Our goal is a maximum atomic spin moment of 3.4 μB, within 0.1 μB, among 11 crystals of space group I4/mmm that contain platinum. We run PBE in VASP on one candidate at a time.

From earlier calculations we already know the mean nearest-neighbour distance of every candidate. The values are collected here:

| candidate | mean nearest-neighbour distance (Å) |
|---|---|
| Fe2Ni3Pt2 | 2.5624 |
| FeCo2Pt2 | 2.5121 |
| Co3Cu2Pt2 | 2.5410 |
| Fe2Pt3 | 2.6697 |
| Ni2PdPt | 2.6349 |
| Co2PdPt | 2.6576 |
| HfCo2Pt2 | 2.5770 |
| MnFe3Pt4 | 2.7004 |
| FePt2 | 2.6618 |
| Mn2Fe2Ni3Pt9 | 2.6708 |
| Fe4Pt | 2.5094 |

Earlier results for crystals of space group I4/mmm that contain platinum show that those with a larger mean nearest-neighbour distance mostly have a larger maximum atomic spin moment. We use this to guide the choice.

First we calculate Ni2PdPt and get 0.8 μB. To bring the result up, we choose MnFe3Pt4, whose mean nearest-neighbour distance of 2.7004 Å is larger. Its result is 3.4 μB. This is the crystal we were looking for, so the search stops here.